The target is an electron affinity of 3.48 eV ± 0.02 eV for CdTe (wurtzite). The required thickness of a film with (11-20) faces is found from r2SCAN runs in GPAW. Calculations are available only at 6.9, 9.2, 11.5 and 13.8 Å.

The run at 11.5 Å returns 3.69 eV. This is too high, and one run does not show the direction, so a second run follows at 6.9 Å. It gives 3.47 eV. This is within tolerance, and the search ends.